We now ask which of 13 crystals that contain strontium has a c-axis phonon-limited resistivity at 300 K of 33.5 μΩ cm, within 4.0 μΩ cm, calculating the c-axis phonon-limited resistivity at 300 K for one candidate at a time with PBEsol in the unnamed plane-wave code.

Before starting, we list the Drude plasma energy of each candidate, which is known from earlier calculations.

| candidate | Drude plasma energy (eV) |
|---|---|
| SrPd5 (P6/mmm) | 4.732 |
| SrSi2 (R-3m) | 2.303 |
| SrPd2Ge2 (I4/mmm) | 5.423 |
| SrCuO2 (P4/mmm) | 4.126 |
| SrZn5 (P6/mmm) | 5.994 |
| SrMg2InGe (I4mm) | 4.152 |
| SrAl2Ga2 (P-3m1) | 4.883 |
| SrCuPdGe2 (I-4m2) | 5.457 |
| SrGa2Ag3 (P6/mmm) | 5.282 |
| SrRhGe3 (I4mm) | 4.179 |
| SrCdSi (P-6m2) | 3.115 |
| SrAlSi (P-6m2) | 4.038 |
| SrCuAuGe2 (I-4m2) | 5.678 |

Our choice is guided by earlier results for crystals that contain strontium, in which a higher Drude plasma energy mostly went along with a lower c-axis phonon-limited resistivity at 300 K.

Our first choice is SrRhGe3, for which we obtain 21.2 μΩ cm.

As the last result is too low, we pick SrCuO2, whose Drude plasma energy of 4.126 eV is lower, and find 719.3 μΩ cm.

This is too high, so a crystal with a higher Drude plasma energy is chosen next: SrMg2InGe, with a Drude plasma energy of 4.152 eV. It gives 32.3 μΩ cm.

With this result inside the tolerance, we have found the crystal we were looking for.